**Which of the films with (11-20) faces has the wanted ionisation energy**

This search goes through 12 films with (11-20) faces to find one whose ionisation energy is 5.6 eV, within 0.1 eV. Candidates are run one at a time with PBE in GPAW. The crystal structures were relaxed beforehand with PBEsol, a different method from the one used for these values.

The table below lists the band gap of every candidate, as known from earlier calculations.

| candidate | crystal structure | film | band gap (eV) |
|---|---|---|---|
| B2PN(11-20) | P3m1 | 5.8 Å | 0.866 |
| Sn2TeSe(11-20) | R-3m | 4.3 Å | 1.063 |
| CaAlCuSb2(11-20) | P3m1 | 8.8 Å | 0.482 |
| InAs(11-20) | wurtzite | 12.9 Å | 0.745 |
| Li2BrCl(11-20) | P3m1 | 4.0 Å | 5.536 |
| Zn2PI(11-20) | P3m1 | 8.1 Å | 1.946 |
| GeTe(11-20) | R3m | 6.2 Å | 0.586 |
| Al2InAs3(11-20) | P3m1 | 6.2 Å | 0.367 |
| ZnGeN2(11-20) | R3m | 9.6 Å | 0.349 |
| Al2CO(11-20) | R3m | 6.5 Å | 0.367 |
| MgZn3O4(11-20) | P3m1 | 6.5 Å | 1.814 |
| Zn2TeS(11-20) | R3m | 4.0 Å | 2.938 |

For films with (11-20) faces, earlier results suggest that the ionisation energy is mostly higher when the band gap is larger. The choice of candidates follows this trend.

The search begins with Sn2TeSe(11-20), whose ionisation energy is 4.7 eV. The result is below the target. We move to a crystal with a larger band gap, Zn2TeS(11-20) at 2.938 eV, and obtain 5.7 eV. Since this matches 5.6 eV within the tolerance, the search ends with this crystal.